### Finding the biaxial strain in the (001) plane that gives SrCaHfAlO6 (F-43m) a target mean nearest-neighbour distance

At what biaxial strain in the (001) plane does SrCaHfAlO6 (F-43m) reach a mean nearest-neighbour distance of 2.10 Å, to within 0.01 Å? To find out, we run MACE-MPA-0 calculations in MACE 0.3.16 at several settings. Calculations are possible at -4.5, -3, -1.5 and 0 %, and at no other settings.

The first run, at -1.5 %, gives 2.07 Å.
The current result is too low. It is known that stretching a crystal usually moves its atoms apart, so the search continues with 0 %. This gives 2.09 Å.
That is close enough to 2.10 Å, and the search ends after two runs.